We want the biaxial strain in the (0001) plane at which CuCl (wurtzite) has a density of 4.27 g/cm³, within 0.01 g/cm³. To find it, runs are made with PBEsol in GPAW. A run may be requested at -3, -1.5, 0, +1.5 and +3 %, but not at any other setting.

We begin at 0 %, which gives 4.39 g/cm³.

The current value is too high. It is known that stretching a crystal usually lowers its density, so the appropriate next step is +3 %, for which the value is 4.27 g/cm³. The value lies inside the tolerance, so the search finishes with two runs.